Picking a crystal by its band gap: a look at crystals of space group Pmn2_1

Out of 9 crystals of space group Pmn2_1, which one comes to a band gap of 2.154 eV, within 0.090 eV? We check the candidates one after another with TPSS in VASP. These calculations start from structures that had already been relaxed with another method, PBEsol. To guide the search, the mean atomic mass of each candidate is listed below:

\begin{tabular}{lr}
\hline
candidate & mean atomic mass (u) \\
\hline
SnSiO4 & 35.1 \\
Sr2Li2TeC & 54.8 \\
AlHO2 & 15.0 \\
Ba2CdHgO4 & 81.5 \\
In2TeS & 97.3 \\
PtIrSi2 & 110.9 \\
GaNi2Sb & 77.2 \\
ZrMoO5 & 38.2 \\
CoRuSiGe & 65.2 \\
\hline
\end{tabular}

Previous results give us a rule of thumb for crystals of space group Pmn2_1. When their mean atomic mass is higher, their band gap is mostly smaller, and this guides the choice.

The first candidate is Sr2Li2TeC, with a band gap of 0.608 eV.

The result is below the target, so we turn to a crystal with a lower mean atomic mass, namely SnSiO4 (35.1 u), which gives 2.197 eV.

That settles it: this crystal is the one we were after.